A search was undertaken among 13 films with (100) faces that contain arsenic for an ionisation energy of 2.485 eV, within 0.100 eV. Candidates are treated individually, with PBE in VASP.

The table below records the band gap of the candidates, taken from earlier calculations.

| candidate | crystal structure | film | band gap (eV) |
|---|---|---|---|
| Ga3In2As5(100) | Imm2 | 8.4 Å | 0.949 |
| AlGaInAs3(100) | Imm2 | 8.3 Å | 1.041 |
| Al5As2P3(100) | Imm2 | 5.9 Å | 0.339 |
| Ga3As2P(100) | Imm2 | 8.0 Å | 1.143 |
| In5SbAs2P2(100) | Imm2 | 6.6 Å | 0.596 |
| AlGa2SbAs2(100) | I-4m2 | 4.2 Å | 1.029 |
| Ga2InAs3(100) | I-4m2 | 8.3 Å | 0.871 |
| Ga5Sb4As(100) | Imm2 | 8.7 Å | 0.618 |
| Na2PdAs2(100) | Cmcm | 6.0 Å | 0.332 |
| Sr4As2O(100) | I4/mmm | 9.7 Å | 0.499 |
| Ga4AsP2N(100) | – | 8 Å, N at the surface | 1.323 |
| GaIn4As3P2(100) | Imm2 | 4.2 Å | 1.291 |
| Al2Ga3AsP4(100) | Imm2 | 7.9 Å | 1.340 |

For films with (100) faces that contain arsenic, a larger band gap has mostly been accompanied by a higher ionisation energy in earlier results. This relation is used to direct the search. The first candidate is Al2Ga3AsP4(100), whose ionisation energy comes out as 5.438 eV. Because the result is too high, a candidate with a smaller band gap followed, namely Na2PdAs2(100) with 0.332 eV. The calculated value is 2.499 eV. This crystal meets the requirement, and the search is accordingly closed.